Finding the biaxial strain in the (001) plane that gives TaMo5 (Cmmm) a target mean nearest-neighbour distance

The target here is a mean nearest-neighbour distance of 2.7542 Å for TaMo5 (Cmmm), accepted within 0.0020 Å. Runs at different values of the biaxial strain in the (001) plane are calculated with MACE-MPA-0 in MACE 0.3.16 until one meets it. Calculations are possible at -1, 0, +1 and +2 %. Settings in between these values are not covered.

Starting at 0 %, the calculation returns 2.7340 Å. The next setting follows from the fact that stretching a crystal usually moves its atoms apart. Since the value so far is too low, the run is made at +2 %, and the result is 2.7556 Å. With this result inside the tolerance, the workflow stops, having used two runs in total.